Which of 11 crystals that contain iron reaches a density of 7.1 g/cm³, within 0.3 g/cm³? We compute candidates one by one using PBE in VASP. Each candidate comes with a known mean atomic mass, as follows:

| candidate | structure | mean atomic mass (u) |
|---|---|---|
| TaFePb2O6 | P4/mmm | 74.72 |
| Fe3Pd | Cu3Au type | 68.49 |
| CrFeBAs | Pmn2_1 | 48.39 |
| InFeBi2O6 | R3 | 68.46 |
| Ca2ZrFeO6 | Fm-3m | 32.32 |
| MnFeNiCu | Pmmm | 58.26 |
| FeSbS4 | Cmmm | 50.97 |
| Fe2Co2NiPt | P4mm | 80.55 |
| MnFePd5Pt | Pmmm | 104.75 |
| Fe2SeS | P-6m2 | 55.68 |
| Fe2Co2Au3 | I4mm | 117.21 |

For crystals that contain iron, earlier results link a higher mean atomic mass to a higher density in most cases. That guides which candidate comes next.

1. First candidate: MnFeNiCu. Its density comes out at 8.1 g/cm³.
2. Above target, so a lower mean atomic mass is next: CrFeBAs (48.39 u) gives 7.0 g/cm³.

This crystal is the one the search looks for, so it stops here.